# Screening crystals that contain magnesium for a target formation energy

Among 16 crystals that contain magnesium, I looked for one with a formation energy of -2.092 eV/atom within 0.100 eV/atom, calculating the formation energy with LDA in SIESTA 5.4.2 for one candidate at a time. Earlier calculations provide the volume per atom for each of the candidates. These values are collected in the table below.

| candidate | structure | volume per atom (Å³) |
|---|---|---|
| MgZn3O4 | P3m1 | 11.5 |
| Mg2Cd4SeS5 | P3m1 | 24.1 |
| Mg2Sc2Te2S3 | P-3m1 | 24.7 |
| MgZnCd2S4 | Pm | 22.0 |
| MgI2 | CdI2 type | 32.6 |
| Mg3SnO | Pm-3m | 16.1 |
| Mg3As2 | Pn-3m | 23.1 |
| Mg5ZnO6 | P-6m2 | 10.9 |
| Mg5Te3Se2 | I-4m2 | 30.1 |
| MgCdGe2As4 | I-4 | 24.6 |
| MgCdGe2O6 | R3 | 10.4 |
| Mg7ZnTe2Se6 | Amm2 | 26.8 |
| MgCd2F6 | P-3m1 | 11.6 |
| MgZrO3 | I4/mcm | 12.1 |
| Mg2Ag4SiGeTe8 | C2 | 29.9 |
| NaMgSb | P4/nmm | 26.0 |

Within crystals that contain magnesium, earlier calculations show that the formation energy mostly rises together with the volume per atom, such that a larger volume per atom means a higher formation energy. The search followed this trend. I began with Mg3As2 and found a formation energy of -0.443 eV/atom. The result lies above the target, which calls for a smaller volume per atom. I took MgCdGe2O6, at 10.4 Å³, and its calculation gave -2.122 eV/atom. With this result inside the tolerance, I identified this crystal as the one sought.